Among 10 crystals of four elements, which one has a maximum zone-centre phonon frequency without LO shift of 682.89 cm⁻¹, to within 20.00 cm⁻¹? Each candidate is calculated in turn with PET-MAD-S 1.6, using UPET.

From previous calculations we already know the bulk modulus of each candidate. These values are collected in the following table.

```
candidate    structure  bulk modulus (GPa)
VGaSb4S10           Cm                  25
CaZn2SbP          Pmmm                  56
Ti2TaNbN4         Cmmm                 265
AlIn3Sb3As         R3m                  48
Hg8Te4Se3S        C2/m                  57
Al2CuSiN4        P-6m2                 206
Si2Ge3Sn2C         R3m                  73
AlCdIr4B4         C2/m                 191
ZrTiSiGe            Pm                 126
Ca3Zr3In2N2      P-4m2                  86
```

Among crystals of four elements, a higher bulk modulus has mostly gone with a higher maximum zone-centre phonon frequency without LO shift in earlier results. This helps us decide which candidate to try.

Our first candidate, AlIn3Sb3As, gives 304.13 cm⁻¹.

To bring the value up, we pick a crystal with a higher bulk modulus: Al2CuSiN4, at 206 GPa. This gives 719.95 cm⁻¹.

The last two results, joined by a straight line, point to a bulk modulus near 192 GPa. We therefore try AlCdIr4B4 (191 GPa), the nearest remaining candidate, and obtain 685.43 cm⁻¹.

As this falls within the tolerance, the search ends with this crystal, after three runs in total.